The task here is to find, among 11 films that contain chromium, a crystal whose surface energy is 0.456 J/m² within 0.060 J/m². Each candidate is calculated in turn with SevenNet-l3i5 in SevenNet 0.13.0.

Earlier calculations provide the mean nearest-neighbour distance of every candidate. These values are collected in the following table.

| candidate | crystal structure | film | mean nearest-neighbour distance (Å) |
|---|---|---|---|
| CrNiTe2(010) | Imm2 | 11.4 Å | 2.6335 |
| Cr2In(110) | I4/mmm | 4.3 Å | 2.4256 |
| CrTe(001) | rock salt | 8.6 Å | 2.7837 |
| CrP(001) | Pnma | 11.9 Å | 2.2861 |
| CrFeAs2(010) | Pmc2_1 | 18.1 Å | 2.3528 |
| CrAgSe2(11-20) | R3m | 7.5 Å | 2.4713 |
| Nb2CrCN2(001) | Immm | 18.4 Å | 2.0788 |
| CrMoCN(11-20) | P3m1 | 5.6 Å | 1.9484 |
| CrW2MoN4(010) | Cm | 4.2 Å | 1.9961 |
| Cr3B2(101) | P4/mbm | 5.1 Å | 1.9561 |
| NaCrS2(11-20) | R-3m | 5.3 Å | 2.4259 |

The search is guided by a trend seen in earlier results for films that contain chromium, namely that those with a larger mean nearest-neighbour distance mostly have a lower surface energy.

Our first calculation is for CrNiTe2(010), and the result is 0.661 J/m². The result lies above the target, and we therefore turn to a crystal with a larger mean nearest-neighbour distance: CrTe(001), whose mean nearest-neighbour distance is 2.7837 Å. It gives 0.478 J/m². With this value inside the tolerance, the search is complete after two runs, and this crystal is the one sought.